We want to find, among 12 crystals that contain oxygen, a crystal with a band gap of 0.886 eV, allowing 0.200 eV either way. The band gap is calculated one candidate after another with PBEsol+D3 in GPAW. We start from structures that had already been relaxed with r2SCAN.

Each candidate is listed below together with its mean atomic mass, which is known beforehand.

| candidate | structure | mean atomic mass (u) |
|---|---|---|
| Na2Si2O5 | Ccc2 | 20.24 |
| Mg3ZnSi2O8 | R-3m | 23.03 |
| In2O3 | C2/m | 55.53 |
| CdSnO3 | R32 | 55.82 |
| Ga2O3 | C2/m | 37.49 |
| NaSrCO3F | P-6m2 | 27.09 |
| Al2O3 | C2/m | 20.39 |
| GeSnO4 | P321 | 42.56 |
| Sr4Bi2O | I4/mmm | 112.06 |
| Sr2CuO4 | I4/mmm | 43.25 |
| MgCuO2 | P4/mmm | 29.96 |
| MgZn2CdO4 | Amm2 | 41.43 |

For crystals that contain oxygen, earlier results indicate that mean atomic mass and band gap mostly run against each other. A higher mean atomic mass tends to mean a smaller value of band gap, and we let this steer the search.

The first candidate is Mg3ZnSi2O8, and its band gap comes out as 3.725 eV. We are above the target and therefore move to a higher mean atomic mass. For CdSnO3, at 55.82 u, we find 0.483 eV. From a linear estimate through the last two results, the target should lie at a mean atomic mass near 51.74 u. Of the candidates still open, In2O3 at 55.53 u is nearest. It gives 0.868 eV. This crystal is therefore the one we were looking for.